## Setting the biaxial strain in the (11-20) plane to match a wanted density for WMo6C7 (P-6m2)

The question here is at which biaxial strain in the (11-20) plane the density of WMo6C7 (P-6m2) reaches 9.918 g/cm³, within 0.020 g/cm³. We answer it with PBEsol calculations in VASP. The settings available for a run are -1.6, -0.8, 0, +0.8 and +1.6 %, and nothing in between.

At 0 %, the first calculation comes out at 9.814 g/cm³.

The current result is too low. It is known that stretching a crystal usually lowers its density, so the search continues with −0.8 %. This gives 9.920 g/cm³. That is close enough to 9.918 g/cm³, and the search ends after two runs.